For CoF2 (rutile), we ask which biaxial strain in the (001) plane gives a volume per atom of 10.89 Å³, with a tolerance of 0.03 Å³, and answer it with PBEsol runs in GPAW. Runs can be performed at -4.5, -3, -1.5 and 0 %, but not at any intermediate setting.

A first run at 0 % gives 11.42 Å³. The value we have is too high, and stretching a crystal usually gives it more volume. This places the next run at -3 %, which returns 11.07 Å³. A linear estimate from the last two results points to about -4.5 %, so we run at -4.5 % and obtain 10.89 Å³. That result meets the target of 10.89 Å³ within the tolerance, and we stop after three runs.